Search over share of In replaced by Ga for a target mean nearest-neighbour distance of In3Se2S (single layer)

This search looks for the share of In replaced by Ga at which In3Se2S (single layer) reaches a mean nearest-neighbour distance of 2.5815 Å, within 0.0090 Å. I ran the calculations with LDA in SIESTA 5.4.2. The available settings are limited to 0, 33.3, 50, 83.3 and 100 %, and I have no runs at any other value.

At 50 %, the first result was 2.4590 Å. The value is below the target. To find the direction, I tried 33.3 %, which gave 2.4867 Å. That moved toward the target but fell short. Going further, to 0 %, gave 2.5754 Å. The result lies within the tolerance of the target, so no further runs are needed.

For reference, I collect every run from this section below, in the order they were carried out.

| share replaced (%) | mean nearest-neighbour distance (Å) |
|---|---|
| 50 | 2.4590 |
| 33.3 | 2.4867 |
| 0 | 2.5754 |